The task is to find, among 11 crystals of three elements, one with a mean nearest-neighbour distance within 0.030 Å of 3.021 Å. Each candidate requires a separate PET-OMat-S calculation in UPET. The mean atomic mass of each candidate is already known and is listed below.

```
candidate  structure  mean atomic mass (u)
Si4Ge5Sn          Cm                    59
Ti5TaC4         P3m1                    47
CuAuSb        P4/nmm                   127
YNbPd           I4mm                    96
Nb2Cu3Ag        R-3m                    81
AlInBi2         R-3m                   140
VSiC2            R3m                    26
NaLi2Sb      Heusler                    40
Zr5HfN6         C2/m                    60
Zr2MoC      P6_3/mmc                    73
Al3B2P5          R3m                    26
```

The choice is guided by earlier results for crystals of three elements, in which a higher mean atomic mass was mostly accompanied by a larger mean nearest-neighbour distance.

Starting with NaLi2Sb, the calculated mean nearest-neighbour distance is 2.959 Å. The value is below the target, which calls for a higher mean atomic mass. Ti5TaC4, at 47 u, gives 2.109 Å. Deviation: the result for Ti5TaC4 lies further from the target, although its mean atomic mass suggested otherwise. The mean atomic mass is not decisive by itself. The search is continued. Since the value lies below the target, AlInBi2 is chosen for its higher mean atomic mass of 140 u. It yields 3.028 Å. The tolerance is met, and this crystal is the one looked for. The search took three runs.